**Searching among crystals of space group Imm2 for a set value of mean nearest-neighbour distance**

This search covers 10 crystals of space group Imm2. The target is a mean nearest-neighbour distance of 2.4684 Å, within 0.0200 Å. PBE calculations in GPAW are run for one candidate at a time. The known mean atomic mass of each candidate is given in the following table.

```
candidate   mean atomic mass (u)
In2BAsP2                      63
ZrHf2Ti2N5                    61
Al7As6P                       48
BaZrSi2Ge2                    72
Ge2N2O                        38
TaNb5P6                       69
Zn2BeTeS2                     55
In2S3                         65
In5AsP4                       77
MgZn2Te3                      90
```

Within crystals of space group Imm2, the mean atomic masses and mean nearest-neighbour distances from earlier results mostly rise together. A higher mean atomic mass thus points to a larger mean nearest-neighbour distance. This guides which candidate is tried next.

1. The calculation for TaNb5P6 comes first. It yields 2.5386 Å.
2. The result exceeds the target. So we choose In2S3, whose mean atomic mass is lower at 65 u. Its result is 2.4606 Å.

This crystal fulfils the target of 2.4684 Å. The search is complete.